### The birefringence of AlP (zinc blende) as a function of biaxial strain in the (001) plane: search for the target value

Sought is the biaxial strain in the (001) plane at which AlP (zinc blende) has a birefringence of -0.035, within 0.004. Calculations with PBE+D3 in VASP 6.6.1 are used. The calculations were based on structures previously relaxed with PBEsol. The settings available for runs are limited to -2, -1, 0, +1 and +2 %.

At 0 %, a value of 0.000 is obtained. The value is too high. To find which way to go, a run at -2 % is made, giving 0.038. The linear estimate based on the last two runs is +1.8 %. Taking the nearest available setting, +2 %, yields -0.037. The target of -0.035 is thus met within the tolerance, and the search is concluded after three runs.